Goal: find, among 11 crystals of two elements, a crystal with a product of resistivity and mean free path of 10.74 ×10⁻¹⁶ Ω m², within 0.30 ×10⁻¹⁶ Ω m². We run PBEsol in the unnamed code on one candidate at a time.

Let's start from what we have: the volume per atom of every candidate, known from earlier calculations.

```
candidate           volume per atom (Å³)
TaMo2 (P4/mmm)                     15.99
Cu2Sn (P4/nmm)                     15.40
HfRh3 (Cu3Au type)                 14.77
Sr2N (R-3m)                        28.58
TaAu3 (P4/mmm)                     17.01
CoSn2 (I4/mcm)                     17.74
NiSn (NiAs type)                   16.76
CuPt (P4/mmm)                      13.26
Zr3Si (Cu3Au type)                 19.28
AuSn (NiAs type)                   22.55
Ag3Sn (I4/mmm)                     18.20
```

So to pick the next candidate, we lean on what earlier results show for crystals of two elements: those with a larger volume per atom mostly have a larger product of resistivity and mean free path. Our first calculation is for NiSn, and it gives 8.38 ×10⁻¹⁶ Ω m². Since the result is below the target, we pick Ag3Sn with its larger volume per atom of 18.20 Å³. That gives 11.03 ×10⁻¹⁶ Ω m². This one meets the target of 10.74 ×10⁻¹⁶ Ω m² within the tolerance, which makes it the crystal we were after.